We search 12 crystals that contain tin for a mean nearest-neighbour distance of 2.112 Å within 0.020 Å, calculating each candidate separately with MACE-MPA-0 in MACE. The table below lists the mean atomic mass of each candidate, which is already known.

| candidate | mean atomic mass (u) |
|---|---|
| Ti2SnPb3O9 (P4/mmm) | 65.34 |
| Ti2Ge3SnO9 (P4/mmm) | 38.42 |
| SnPbO3 (I4/m) | 74.78 |
| Si8GeSn2C5 (Cm) | 37.17 |
| Mg4SiGe2SnN8 (P1) | 31.33 |
| MnCoSn4 (I422) | 98.12 |
| SiSn (Cm) | 73.40 |
| ZnCd3Sn2O8 (Pm) | 54.86 |
| Si7Sn (Amm2) | 39.41 |
| HfNbSn2O6 (Fm-3m) | 60.48 |
| Co3Sn2S2 (R-3m) | 68.33 |
| Si7Sn (P-43m) | 39.41 |

This trend holds for crystals that contain tin in earlier results: as the mean atomic mass gets higher, the mean nearest-neighbour distance mostly gets larger. It guides which candidate comes next.

For Si7Sn (P-43m), the first candidate, the calculation yields 2.417 Å. That is too high, so the next candidate has a lower mean atomic mass: Mg4SiGe2SnN8, at 31.33 u. It gives 1.909 Å. A linear estimate from the last two results places the target near a mean atomic mass of 34.56 u. The closest remaining candidate is Si8GeSn2C5, at 37.17 u, which yields 2.013 Å. Too low, so we choose Ti2Ge3SnO9, whose mean atomic mass is higher at 38.42 u. Its result is 2.099 Å. With this result inside the tolerance, the search is complete.